This section searches for the thickness of a film with (001) faces that brings the density of states near the Fermi level of WSi2 (I4/mmm) to 0.471 states/eV per atom, to within 0.030 states/eV per atom, using r2SCAN calculations in VASP 6.6.1. Structural relaxation had been done earlier, with PBE. The choice is limited to 3.9, 7.9, 11.8 and 15.7 Å, since these are the only settings at which runs can be made.

A first run is made at 15.7 Å. It gives 0.271 states/eV per atom. The search began at the edge of the available settings, where the result came out too low. This leaves one direction open, and the run with 11.8 Å gives 0.378 states/eV per atom. The result approached the target but fell short, so the search continues at 3.9 Å, which gives 0.967 states/eV per atom. The runs at 3.9 Å and 11.8 Å bracket the target. The next run, at 7.9 Å, gives 0.489 states/eV per atom. At 7.9 Å, the value of 0.489 states/eV per atom meets the target of 0.471 states/eV per atom, after four runs.

Below, the same runs are summarized in a single table, ordered as they were carried out.

\begin{tabular}{lr}
\hline
thickness (Å) & DOS within 0.2 eV of the Fermi level (states/eV per atom) \\
\hline
15.7 & 0.271 \\
11.8 & 0.378 \\
3.9 & 0.967 \\
7.9 & 0.489 \\
\hline
\end{tabular}